This search examines 12 crystals of space group P31m for a longitudinal speed of sound of 8.91 km/s, with a tolerance of 0.20 km/s. Each candidate is calculated individually with PET-MAD-S 1.6, using UPET.

For all candidates, the mean atomic mass is available in advance, as shown below.

| candidate | mean atomic mass (u) |
|---|---|
| Al2InB3N6 | 23.77 |
| Ga6AsN5 | 46.94 |
| Al5GaSb6 | 77.93 |
| Al5GaN6 | 24.06 |
| Sc5AlN6 | 27.98 |
| AlB5P5N | 20.83 |
| TaNbN | 95.95 |
| Mg6SeS5 | 32.09 |
| ScIn5N6 | 58.59 |
| Al5GaAs6 | 54.51 |
| TaNbC | 95.29 |
| Al5GaP6 | 32.54 |

Among crystals of space group P31m, a higher mean atomic mass has in earlier results mostly gone with a lower longitudinal speed of sound, and the selection is guided accordingly.

Starting with Ga6AsN5, one obtains a longitudinal speed of sound of 6.75 km/s.

As the result falls short of the target, the next candidate should have a lower mean atomic mass. Al2InB3N6, at 23.77 u, is chosen and yields 8.78 km/s.

This crystal therefore meets the target of 8.91 km/s, and the search concludes after two runs.